Locating the biaxial strain in the (110) plane at which Li2La2Ti3O10 (I4/mmm) reached the desired in-plane stress

The search concerned Li2La2Ti3O10 (I4/mmm): at which biaxial strain in the (110) plane would its in-plane stress be 4.343 GPa, within 0.500 GPa? It was carried out with PBEsol in VASP. Calculations could be performed at -2, -1, +1 and +2 %, and at these settings alone.

The value obtained in the first run, at +1 %, was 2.380 GPa.

So far the result had been too low. It is known that more stretching needs more tensile stress. The search therefore moved to +2 %, and this gave 4.673 GPa.

Since the value was within the tolerance, the search concluded, having required two runs in all.